Among 12 crystals of space group Pmm2 that contain phosphorus, we look for one whose maximum zone-centre phonon frequency without LO shift equals 322.59 cm⁻¹, within 30.00 cm⁻¹, calculating one candidate after another with GFN1-xTB in tblite.

Earlier calculations give the volume per atom of each candidate, as listed below.

| candidate | volume per atom (Å³) |
|---|---|
| Al4SbAsP2 | 22.2 |
| Al3SbAsP3 | 22.6 |
| GaB3PN3 | 12.0 |
| Al2In2P3N | 21.1 |
| Al4As3P | 21.5 |
| In4AsP3 | 26.9 |
| AlB3As2P2 | 17.4 |
| GaB7P4N4 | 12.8 |
| Al3BAs2P2 | 19.1 |
| Al7GaAs4P4 | 21.6 |
| B3AsP2 | 12.3 |
| In4SbAs2P | 29.0 |

The choice follows a trend in earlier results for crystals of space group Pmm2 that contain phosphorus: where the volume per atom is larger, the maximum zone-centre phonon frequency without LO shift is mostly lower. A calculation on Al2In2P3N opens the search and returns 449.78 cm⁻¹. Since the value is too high, the next choice is Al3SbAsP3, with a larger volume per atom of 22.6 Å³. The calculation returns 410.12 cm⁻¹. We next calculate In4AsP3, whose volume per atom of 26.9 Å³ lies nearest to the estimate of about 25.9 Å³ from a straight line through the last two results. It gives 341.25 cm⁻¹. This meets the target of 322.59 cm⁻¹, and the search stops after three runs.